This study searches for the share of O replaced by S that brings the formation energy of TaNbW2O8 (Cmm2) to −1.73 eV/atom, to within 0.08 eV/atom, using PBE calculations in CP2K 2026.2. Runs can be performed at 0, 25, 62.5, 87.5 and 100 %, and at no settings in between.

Starting from 62.5 %, the first result is −1.17 eV/atom. As the result is too high and the direction of change is not yet known, we try 25 % next and obtain −1.72 eV/atom. This is within the tolerance of the target, so the search ends here.